Among 10 crystals that contain copper, I look for one whose formation energy is −0.5071 eV/atom within 0.0300 eV/atom. Each candidate gets its own PBEsol calculation in VASP 6.6.1. Below, each candidate is listed with its mean atomic mass, which I already have.

\begin{tabular}{lrr}
\hline
candidate & structure & mean atomic mass (u) \\
\hline
RbMgCuF4 & P4/mmm & 36 \\
ZnFeCuMo & P4mm & 70 \\
In4CuAg3S8 & Pm & 69 \\
InCuTeS & Cc & 85 \\
Ni5CuO8 & F-43m & 35 \\
TiCu9Pt2 & P4/mmm & 84 \\
Al2NiCu & P3m1 & 44 \\
Cu2PtO4 & I4\_1/a & 55 \\
AlCu & C2/m & 45 \\
ZnCu6 & C2/m & 64 \\
\hline
\end{tabular}

Earlier results for crystals that contain copper show that those with a higher mean atomic mass mostly have a higher formation energy. I use this to choose the next candidate. First I calculate InCuTeS and get −0.3476 eV/atom. The result is above the target. Next is TiCu9Pt2, with a lower mean atomic mass of 84 u, which gives −0.0818 eV/atom. With TiCu9Pt2 the result went the wrong way, which shows that the mean atomic mass is not the only factor. I carry on. Since the result is too high, we choose a crystal with a lower mean atomic mass. This is In4CuAg3S8, at 69 u. Its result is −0.4006 eV/atom. From the last two results, a linear estimate puts the target at a mean atomic mass of about 64 u. Among the remaining crystals, ZnCu6 is closest with 64 u. It gives −0.0318 eV/atom. The result for ZnCu6 moved away from the target, against the rule of thumb, so the mean atomic mass is not all that counts. I continue the search. Since the value is too high, Cu2PtO4 follows, its mean atomic mass being lower at 55 u. It yields −0.5027 eV/atom. The result lies within the tolerance, so this crystal is the one sought.